A mean nearest-neighbour distance of 2.8184 Å, within 0.0300 Å, is the target for a search among 11 crystals of three elements. The calculations use PBEsol in VASP 6.6.1, one candidate after another. The mean atomic mass of the candidates, known in advance, is listed below.

| candidate | structure | mean atomic mass (u) |
|---|---|---|
| Ca2In2O5 | I4/mmm | 43.3 |
| HfTiSi | P6_3/mmc | 84.8 |
| Ag2PdSn | Heusler | 110.2 |
| La2Nb2O9 | C2/m | 46.7 |
| Zr3MoO8 | C222 | 41.5 |
| Ga2In3N5 | C2/m | 55.4 |
| Hf3VO8 | Pmmm | 59.5 |
| AlIn3As4 | P-4m2 | 83.9 |
| LiLaBi2 | P4/nmm | 141.0 |
| K2PdF4 | P4/mmm | 37.2 |
| LiSbSe2 | I4_1/amd | 71.7 |

For crystals of three elements, earlier results link a higher mean atomic mass to a larger mean nearest-neighbour distance in most cases. The choice of the next candidate follows this trend. For the first candidate, Ga2In3N5, the mean nearest-neighbour distance comes out as 2.1428 Å. The value is too low. With a higher mean atomic mass of 110.2 u, Ag2PdSn is next and gives 2.8233 Å. This is the crystal that was looked for, and the search stops here.